I looked for a change in volume per atom of 1.48 %, within 0.20 %, among 10 cadmium-doped crystals. Each candidate was calculated in turn, using SevenNet-0 in SevenNet.

The table lists the distance to the site's neighbours of every candidate. These values come from earlier calculations.

```
candidate   crystal structure                                                              defect  mean distance to neighbours (Å)
Li3Al2                   R-3m  Cd-doped, +1% biaxial strain in the (0001) plane, cell of 35 atoms                            2.985
Cr2AlC               P6_3/mmc                                          Cd-doped, cell of 32 atoms                            2.829
Ga4In2Sb5P                 Pm                                          Cd-doped, cell of 24 atoms                            2.791
Al3CoAg2                 P3m1                                          Cd-doped, cell of 24 atoms                            2.530
Li3Bi                   Fm-3m                                          Cd-doped, cell of 32 atoms                            3.041
AlInCO                   P3m1                                          Cd-doped, cell of 36 atoms                            2.322
Li5Tl2                   R-3m                                          Cd-doped, cell of 28 atoms                            3.090
FeBi2                  I4/mcm                                          Cd-doped, cell of 24 atoms                            3.334
Si3N4                    P31c                                          Cd-doped, cell of 28 atoms                            2.132
V3Ga                    Pm-3n                                          Cd-doped, cell of 32 atoms                            2.789
```

The choice follows a trend seen for cadmium-doped crystals: where the distance to the site's neighbours is larger, the change in volume per atom is mostly smaller.

The first run was for Cd-doped FeBi2. It gave a change in volume per atom of -1.63 %. That falls short. A crystal with a smaller distance to the site's neighbours should help, so I ran Cd-doped V3Ga, whose distance to the site's neighbours is 2.789 Å. It gave 1.61 %. That matches 1.48 % within the tolerance. This is the one. It took two runs.